At what biaxial strain in the (0001) plane does the minimum direct gap of Ga2O3 (R-3c) reach 4.82 eV, within 0.02 eV? We answer this with HSE06@PBE calculations in GPAW 26.7.0. Relaxation of the crystal structures had been carried out earlier, with PBEsol. Runs are limited to -2, -1, 0, +1 and +2 %, and no intermediate settings are available.

The first run, at +1 %, gives 4.34 eV.

This is too low, and a single run does not show which way to go, so a second run is made at 0 %. It gives 4.60 eV.

From the last two runs, a linear estimate puts the target at roughly -0.8 %. The run at -1 %, the nearest available setting, gives 4.75 eV.

This step went the right way without reaching the target. Continuing in the same direction to -2 % gives 4.87 eV.

Between the neighbouring settings -2 % and -1 % the result passes the target of 4.82 eV, but neither of them falls within the tolerance. Of the two, -2 % comes closest, with 4.87 eV. Interpolating linearly, the target would be reached at about -1.6 %.